Calculations with GFN1-xTB in tblite are made, one candidate after another, to find which of 14 crystals that contain antimony reaches a density of 4.80 g/cm³ within 0.10 g/cm³.

Known in advance for all candidates is the mean atomic mass, as listed here:

| candidate | mean atomic mass (u) |
|---|---|
| Al6SbAs2P3 (C2) | 44 |
| In5SbAs4 (I-4m2) | 100 |
| Ga4SbAs3 (R3m) | 78 |
| Al3SbAsP3 (Pmm2) | 46 |
| Al6SbAs3P2 (Cm) | 48 |
| B4SbAs2P (R3m) | 43 |
| Ga2In2SbP3 (Cm) | 73 |
| B8SbN7 (Fmm2) | 19 |
| Al6SbAsP4 (C222) | 40 |
| In7SbAs2P4 (Cm) | 86 |
| B5SbAsP3 (R3m) | 34 |
| Ga4SbAs2P3 (Cm) | 64 |
| Ga3InSbP3 (Cm) | 67 |
| In4SbAs3 (I-42m) | 101 |

Earlier results for crystals that contain antimony show that those with a higher mean atomic mass mostly have a higher density. This guides the choice of candidates.

Starting with In5SbAs4, one obtains a density of 5.62 g/cm³. Being too high, this result points to a crystal with a lower mean atomic mass. The choice falls on Ga4SbAs3 (78 u), which yields 5.13 g/cm³. A straight line through the preceding two results points to a mean atomic mass of about 63 u. The candidate nearest this value is Ga4SbAs2P3 (64 u), for which 4.49 g/cm³ is obtained. Drawing a straight line through the last two points, one expects the target at a mean atomic mass of roughly 71 u. Ga2In2SbP3, with 73 u, lies nearest to this and yields 4.80 g/cm³. With 4.80 g/cm³, Ga2In2SbP3 reaches the target after four runs.